This section follows a search for the biaxial strain in the (0001) plane that gives Mn3SnN (R-3m) a mean nearest-neighbour distance of 2.168 Å, within 0.002 Å, the mean nearest-neighbour distance being calculated with PBE in the unnamed code. At our disposal are runs at the settings 0, +0.8, +1.6 and +2.4 % and at no others, and it is within this set that the answer has to be found.

The search opens with a run at +2.4 %, which gives 2.179 Å.

It is known that stretching a crystal usually moves its atoms apart. With the current value too high, this fixes the side on which the search must continue, and the run with +1.6 % returned 2.169 Å. This meets the target 2.168 Å within the tolerance, which concludes the search after two runs.